Finding the biaxial strain in its plane at which In2SeS (single layer) reaches a target band gap

The aim of this numerical experiment is to find the biaxial strain in its plane at which the band gap of In2SeS (single layer) reaches 1.48 eV, within 0.01 eV, using PBE calculations in GPAW. The setup permits computations at 0, +0.5, +1 and +1.5 %, and no further settings are included in the series.

We begin at 0 %, where the calculation yields 1.55 eV. The extreme setting used in the first run produced a value that was too high, which leaves only one side of the range open. The run with +0.5 % follows and gives 1.48 eV. The target of 1.48 eV is thus met within the tolerance, which concludes the search.